Screening single layers for a given ionisation energy

The aim is to find, among 16 single layers, a crystal whose ionisation energy is 7.781 eV within 0.100 eV. Each candidate is calculated in turn with HSE06 in VASP 6.6.1. The calculations start from structures already relaxed with PBE. From earlier calculations, the band gap of every candidate is already known.

```
candidate      band gap (eV)
CuBr                   3.169
CuAuCl2O4              1.827
ZrHf2Se3S3             1.490
GeSnSe4                0.891
B4PN3                  3.802
CdO                    1.102
Hf3TeS5                0.801
Sn2Se3S                1.423
Al2SeS                 2.826
CdHgCl4                3.953
Hf2Sn2TeSe4S3          0.647
LiAlBr4                4.366
As                     1.375
PbBi2Te4               1.443
SrCdBr4                4.402
VReS4                  1.730
```

Earlier results for single layers show that those with a larger band gap mostly have a higher ionisation energy, and this guides the choice.

The first candidate is B4PN3, and its ionisation energy comes out as 5.729 eV.

That lies below the target. Choosing a larger band gap leads to SrCdBr4, at 4.402 eV, which gives 8.197 eV.

By a straight line through the last two results, the target lies at a band gap of roughly 4.301 eV. Next is LiAlBr4 (4.366 eV), with a result of 7.689 eV.

This crystal meets the target within the tolerance, which ends the search.